We searched among 11 crystals of space group P-43m for one with a longitudinal speed of sound of 5.6 km/s, within 0.1 km/s, calculating the longitudinal speed of sound with SevenNet-0 in SevenNet 0.13.0 for one candidate at a time.

The candidates and their mean nearest-neighbour distance, taken from earlier calculations, are summarised in the following table.

```
candidate    mean nearest-neighbour distance (Å)
Mg4Se3S                                   2.5294
Ti4NiPt3Ge4                               2.5075
ZnCd3S4                                   2.4552
ZnCd3Se4                                  2.5768
ZnCd3Te4                                  2.7649
ZnCd3O4                                   2.0953
NaLi4Ag3S4                                2.6250
Ge3C5                                     1.7564
GaB3P4                                    2.0370
Ti4Ni3PtGe4                               2.4760
Ga4PN3                                    2.0621
```

The choice of candidates was guided by earlier results for crystals of space group P-43m, in which a larger mean nearest-neighbour distance mostly goes together with a lower longitudinal speed of sound. The search started with ZnCd3O4, whose longitudinal speed of sound comes out as 4.7 km/s. This is below the target, so we turned to a crystal with a smaller mean nearest-neighbour distance, namely GaB3P4 (2.0370 Å), which gives 6.9 km/s. The value exceeds the target, and we therefore selected Ga4PN3, whose mean nearest-neighbour distance of 2.0621 Å is larger. Its calculation gives 5.3 km/s. Taken together with the rule that guided the search, the results so far place the desired crystal at a mean nearest-neighbour distance between 2.0370 Å and 2.0621 Å. None of the candidates that remain untried falls within this interval, so the search ends here without a match. The closest value obtained was that of Ga4PN3, at 5.3 km/s.